# Shear strain between [001] and [100] and the mean nearest-neighbour distance of Ta5V3N8 (Fmm2)

At which shear strain between [001] and [100] does the mean nearest-neighbour distance of Ta5V3N8 (Fmm2) reach 2.137 Å, within 0.001 Å? We answer this with MACE-MPA-0 calculations in MACE. Runs are only possible at the settings 0, +1.12, +2.25 and +3.38 %.

A first run at +1.12 % yields 2.144 Å.

The value is too high. With a single point the direction is unclear, so we try +2.25 %, which gives 2.137 Å. This meets the target of 2.137 Å within tolerance, and the search ends after two runs in total.